The question addressed here is at which biaxial strain in the (100) plane the strain normal to the plane of Ni8Si7Ge (Pm) reaches 3.211 %, within 0.300 %. It is answered by PBEsol calculations in VASP. The available runs are restricted to -3, -1.5, +1.5 and +3 %, and no intermediate settings can be computed.

At +1.5 %, the first calculation yields −1.634 %. The current value is too low. It is known that a crystal that is stretched in a plane usually gets thinner across it. The search therefore moves to −1.5 %, which yields 1.440 %. From a linear estimate based on the last two runs, the target lies at about −3.2 %. The next run is therefore made at −3 %, the nearest available setting, and gives 3.137 %. This value meets the target of 3.211 % within the tolerance, and no further run is needed.